Among 14 crystals of space group P4/mmm, one with a bulk modulus of 232.8 GPa ± 10.0 GPa is sought. Each candidate is calculated in turn, using PET-OMAD-S in UPET.

Previously calculated mean nearest-neighbour distances of the candidates are as follows.

```
candidate  mean nearest-neighbour distance (Å)
KCu4S3                                   2.421
Ti6AlInC2                                2.252
MgZn2Cu                                  2.602
GaAlAs2                                  2.636
ZrNbCN                                   2.237
Mg2AsH                                   2.271
TaNbCN                                   2.202
Na2HgSI                                  2.840
CsHgIBr2                                 3.050
SbSe3                                    2.766
Co2RuSi3                                 2.417
TiGaN2                                   2.093
HgPbTeS                                  2.911
GaPt6Pb                                  2.748
```

The choice relies on earlier results for crystals of space group P4/mmm: where the mean nearest-neighbour distance is larger, the bulk modulus is mostly lower. The search begins with GaAlAs2, which gives 77.8 GPa. Below target. TaNbCN, whose mean nearest-neighbour distance is smaller at 2.202 Å, gives 310.8 GPa. By a linear estimate from the last two results, the target lies at about 2.347 Å in mean nearest-neighbour distance. Next is Co2RuSi3 (2.417 Å): 237.5 GPa. This crystal is the one sought. Search complete.